Among 10 crystals that contain hydrogen, a crystal with a volume per atom of 11.66 Å³ within 0.50 Å³ is sought. The volume per atom is obtained for one candidate after another from PBE calculations in VASP.

The mean atomic masses of the candidates are known beforehand and are tabulated below.

```
candidate	mean atomic mass (u)
NaCuH3 (P2_1)	18
Ge3BiH4 (Pm-3m)	54
CuH8 (C2/m)	8
InH3 (Cu3Au type)	29
TlSnH3 (F-43m)	65
Ti2H (P6_3/mmc)	32
Zr3H2 (P-3m1)	55
MgMoH4 (P4/mmm)	21
Dy2H (P4/mmm)	109
Cs2ZnH4 (Pnma)	48
```

The selection relies on a trend seen in earlier results for crystals that contain hydrogen: those with a higher mean atomic mass mostly have a larger volume per atom. The search begins with Ge3BiH4. Its volume per atom is calculated as 13.20 Å³. With the result too high, a candidate with a lower mean atomic mass is selected, namely Cs2ZnH4 at 48 u. It yields 22.06 Å³. The value for Cs2ZnH4 departs from the target in the direction opposite to that expected. Factors other than the mean atomic mass are therefore involved. The search is continued. Since the result exceeds the target, the next candidate should have a lower mean atomic mass. This is CuH8 (8 u), which gives 10.16 Å³. Using a linear estimate from the last two results, the target corresponds to a mean atomic mass of about 13 u. NaCuH3 is closest with 18 u, and its calculation yields 8.62 Å³. Contrary to the rule of thumb, the result for NaCuH3 is further from the target than before. This shows that the mean atomic mass is not all that matters, and the search goes on. To raise the result, the next crystal has a higher mean atomic mass: Ti2H, at 32 u. Its calculation gives 11.99 Å³. The search is therefore complete, with this crystal as the result after five runs.